Calculations with PBEsol in VASP 6.6.1 are carried out at several values of the biaxial strain in the (001) plane until the band gap of TaNbO5 (P2/m) lies within 0.02 eV of 2.81 eV. Results can be obtained at -2.4, -1.2, 0, +1.2 and +2.4 % and at no other setting.

The search begins at 0 %, which gives 2.66 eV. Since the result is too low and its trend with the setting is not yet known, a further run follows at -1.2 %, with 2.74 eV. The straight line through the two most recent results meets the target at about -2.2 %. The nearest possible setting is -2.4 %, and it gives 2.81 eV. The result meets the target within the tolerance, and the search stops here, after three runs.